Of 12 crystals that contain oxygen, we looked for one with a band gap of 2.42 eV to within 0.20 eV, calculating the band gap with PBEsol+D3(BJ) in SIESTA 5.4.2 for one candidate at a time. Structural relaxation had been done separately, with r2SCAN.

Below is the mean atomic mass of each candidate, which was known before the search.

```
candidate  structure  mean atomic mass (u)
LaSO            Cmce                  62.3
ZnSiO3           R3m                  28.3
Ba2Sb2O5      P2_1/c                  66.5
MgBi2O6         Cmmm                  59.8
Ba3BPO7       P6_3mc                  47.1
Ga2O3           C2/m                  37.5
KIO3             R3m                  42.8
MgSiO3           R3c                  20.1
MgBi2O6     P4_2/mnm                  59.8
MgZnCd2O4     Cmc2_1                  47.3
ZnAlInO4        Imma                  38.7
AlPO4         P3_121                  20.3
```

For crystals that contain oxygen, a higher mean atomic mass had mostly come with a smaller band gap in earlier results, so the search followed that trend.

We started with AlPO4, which gave 5.78 eV. Too high: the next choice was MgZnCd2O4, whose mean atomic mass was higher at 47.3 u. The result was 0.59 eV. A straight line through the last two results put the target at a mean atomic mass of about 37.8 u. Of those left, Ga2O3 came nearest, at 37.5 u, and gave 2.10 eV. The result was below the target, so ZnSiO3 came next, at a lower mean atomic mass of 28.3 u. It gave 2.25 eV. This was the crystal the search had been looking for, found after four runs.